## Which of the crystals that contain oxygen has the wanted density?

Using PET-OMat-S in UPET, we search 10 crystals that contain oxygen for one with a density of 7.04 g/cm³, allowing a deviation of 0.08 g/cm³. Candidates are calculated one at a time. The following table shows the known mean atomic mass of each candidate.

| candidate | structure | mean atomic mass (u) |
|---|---|---|
| MnRu3O8 | C2/m | 40.5 |
| RuSbO3 | P4mm | 54.2 |
| NaZnO4 | P2/m | 25.4 |
| KSn2BiO6 | P4/mmm | 58.1 |
| TiNb3O8 | Immm | 37.9 |
| MnCoO2 | R-3m | 36.5 |
| NbAlSe2O2 | Cmmm | 51.6 |
| TaNbV2O8 | Immm | 42.0 |
| CrSnO4 | Cmmm | 39.1 |
| KScSn2O6 | Pmm2 | 41.7 |

In earlier results for crystals that contain oxygen, the mean atomic mass and the density mostly rise together, so a higher mean atomic mass points to a higher density. This guides the choice. For TiNb3O8, the first candidate, the calculated density is 5.29 g/cm³. Since the result is below the target, we look for a higher mean atomic mass. RuSbO3, at 54.2 u, gives 7.01 g/cm³. This crystal is the one we were looking for, so the search ends after two runs.